Question: which of 11 crystals that contain magnesium has a band gap of 1.65 eV, within 0.10 eV? The band gap is calculated with AM05 in VASP, one candidate at a time. The mean nearest-neighbour distance of every candidate is known from earlier calculations and listed below.

<table>
<tr><th>candidate</th><th>mean nearest-neighbour distance (Å)</th></tr>
<tr><td>Mg3Sc (Cu3Au type)</td><td>3.17</td></tr>
<tr><td>MgHg4O5 (R3m)</td><td>2.13</td></tr>
<tr><td>MgHgSe2 (P3m1)</td><td>2.61</td></tr>
<tr><td>MgCN2 (R-3m)</td><td>1.47</td></tr>
<tr><td>Ca3MgF8 (Pm-3m)</td><td>2.26</td></tr>
<tr><td>MgZnSe2 (P3m1)</td><td>2.48</td></tr>
<tr><td>Mg2C3 (Pnnm)</td><td>1.67</td></tr>
<tr><td>MgPbS2 (R-3m)</td><td>2.72</td></tr>
<tr><td>Mg2Pb (antifluorite)</td><td>2.98</td></tr>
<tr><td>MgCdS2 (Cm)</td><td>2.47</td></tr>
<tr><td>MgZn4O5 (R3m)</td><td>1.98</td></tr>
</table>

For crystals that contain magnesium, earlier results suggest that the band gap is mostly smaller where the mean nearest-neighbour distance is larger, so the choice follows the mean nearest-neighbour distance.

Starting with MgHgSe2, the calculated band gap is 0.30 eV. Since the result falls short of the target, the next candidate is chosen with a smaller mean nearest-neighbour distance. This is Ca3MgF8, with a mean nearest-neighbour distance of 2.26 Å, and its calculation yields 6.56 eV. A straight line through the two latest results reaches the target at a mean nearest-neighbour distance of about 2.53 Å. Next is MgZnSe2, the closest left at 2.48 Å, giving 1.64 eV. MgZnSe2 meets the target with 1.64 eV, after three runs.